Among 8 crystals that contain tantalum, we look for one whose Drude plasma energy equals 5.5 eV within 0.1 eV. VASP 6.6.1 calculates the Drude plasma energy at the r2SCAN level for one candidate at a time. The crystal structures come from an earlier relaxation with PBEsol. Earlier calculations give the Fermi velocity of each candidate, as listed below.

```
candidate  structure  mean Fermi velocity (×10⁵ m/s)
ZrTaCN        P4/mmm                           9.330
TiTaCN        P4/mmm                           8.346
TaVSi2         P-6m2                           3.419
TaW        CsCl type                           7.074
TaAl2         I4/mmm                           5.301
TaNbSi2      Heusler                           4.960
TaVC2          P-6m2                           4.696
TaNbMo2      Heusler                           8.302
```

The choice draws on earlier results for crystals that contain tantalum: where the Fermi velocity is higher, the Drude plasma energy is mostly higher as well.

1. First, TaNbSi2 yields 6.2 eV.
2. That is too high, so the next candidate has a lower Fermi velocity: TaVC2, at 4.696 ×10⁵ m/s. It gives 5.5 eV.

That result matches the target within the tolerance, and this crystal is the one the search looks for.